**Worked solution: a target minimum direct gap among crystals of three elements**

The task is to pick from 13 crystals of three elements one whose minimum direct gap is 1.66 eV, to within 0.10 eV. I run PW91 calculations in FLEUR MaX-R8.1 for one candidate after another. I did not relax the structures again, as this had been done beforehand with PBEsol.

Known in advance is the mean atomic mass of each candidate, as follows.

| candidate | structure | mean atomic mass (u) |
|---|---|---|
| GaAlN2 | Pmc2_1 | 31.2 |
| ScGaN2 | C2/m | 35.7 |
| NaInO2 | R-3m | 42.5 |
| LiNbO3 | cubic perovskite | 29.6 |
| Ca3SbN | Pm-3m | 51.2 |
| MgSiO3 | Pnma | 20.1 |
| AlBN2 | R3m | 16.5 |
| YIn2N3 | Immm | 60.1 |
| Cd2HgTe3 | I-4m2 | 134.7 |
| NaBiS2 | Fdd2 | 74.0 |
| CaHCl | P6_3/mmc | 25.5 |
| Zr2SN2 | P6_3/mmc | 48.5 |
| ZnCd3S4 | P-43m | 66.4 |

I choose using a trend from earlier results for crystals of three elements: where the mean atomic mass is higher, the minimum direct gap is mostly smaller. The first candidate is ZnCd3S4. Its minimum direct gap is 1.31 eV. The value is too low, so the next candidate is Ca3SbN, with a lower mean atomic mass of 51.2 u. It yields 0.39 eV. This is against the rule of thumb: Ca3SbN lies further from the target. Other factors besides the mean atomic mass matter, so I keep searching. Since that falls short, I pick CaHCl, with the lower mean atomic mass of 25.5 u. Its result is 3.58 eV. Linear estimate: a mean atomic mass of about 41.0 u. Among the remaining crystals NaInO2 is closest, with 42.5 u, and I find 2.17 eV. I draw a straight line through the last two results. It meets the target at a mean atomic mass near 48.6 u, so I take Zr2SN2, with 48.5 u, and get 1.65 eV. With this I have found the crystal for the target of 1.66 eV after five runs.